Among 14 crystals that contain boron, we look for a band gap of 1.06 eV, with a tolerance of 0.20 eV. The band gap is calculated with SCAN in GPAW, one crystal after another. Before these calculations, all structures had been relaxed with PBEsol.

Below, each candidate is shown with its mean atomic mass, which is known beforehand.

<table>
<tr><th>candidate</th><th>structure</th><th>mean atomic mass (u)</th></tr>
<tr><td>Hf3CoRu2B3</td><td>Amm2</td><td>92.1</td></tr>
<tr><td>NbGe2B</td><td>R3m</td><td>62.2</td></tr>
<tr><td>GaInBSb3</td><td>P3m1</td><td>93.4</td></tr>
<tr><td>AlBN2</td><td>P3m1</td><td>16.5</td></tr>
<tr><td>AlGaB2P4</td><td>P-42m</td><td>30.3</td></tr>
<tr><td>LuNi2B2C</td><td>I4/mmm</td><td>54.3</td></tr>
<tr><td>CrB2</td><td>P6/mmm</td><td>24.5</td></tr>
<tr><td>Al2BSbAs2</td><td>P3m1</td><td>56.1</td></tr>
<tr><td>BPO4</td><td>I-4</td><td>17.6</td></tr>
<tr><td>AlBN2</td><td>R3m</td><td>16.5</td></tr>
<tr><td>TaZn2BAs4</td><td>I-4</td><td>77.8</td></tr>
<tr><td>InBP2</td><td>P-4m2</td><td>46.9</td></tr>
<tr><td>Ga3InB2P6</td><td>P3m1</td><td>44.3</td></tr>
<tr><td>InB3P4</td><td>I-42m</td><td>33.9</td></tr>
</table>

Earlier results for crystals that contain boron show that those with a higher mean atomic mass mostly have a smaller band gap. This guides the choice of candidates.

1. First we calculate Al2BSbAs2 and obtain 0.00 eV.
2. We need a higher value, so we choose Ga3InB2P6 with its lower mean atomic mass of 44.3 u. It gives 0.44 eV.
3. From the last two results, a linear estimate suggests a mean atomic mass of about 27.7 u. We take AlGaB2P4, the nearest remaining crystal at 30.3 u, and get 1.01 eV.

This is the crystal we were after, which ends the search after three runs.